Selecting from crystals of space group R3m by refractive index

Calculations with r2SCAN in the unnamed code, done for one candidate at a time, are used to find which of 10 crystals of space group R3m has a refractive index of 1.874, within 0.040. The table below lists the band gap of each candidate, taken from earlier calculations.

```
candidate   band gap (eV)
ZnS                  2.73
YSc2GaN4             0.89
AuCSN                1.37
YSc2InN4             1.13
Ba3TaNbO8            5.26
YSc2AlN4             0.59
Mg4CdSe2S3           2.70
KBrO3                4.20
ScInN2               1.60
PbTiO3               2.61
```

In earlier results for crystals of space group R3m, those with a larger band gap were mostly the ones with a lower refractive index. This is used to pick the next candidate.

For ScInN2, the first candidate, the result is 2.535.

This is too high, so a crystal with a larger band gap comes next: ZnS, whose band gap is 2.73 eV. It gives 2.326.

From a linear estimate through the last two results, the target lies near a band gap of 5.17 eV. The closest remaining candidate is Ba3TaNbO8, at 5.26 eV, which gives 1.873.

With this crystal found, the search is complete after three runs.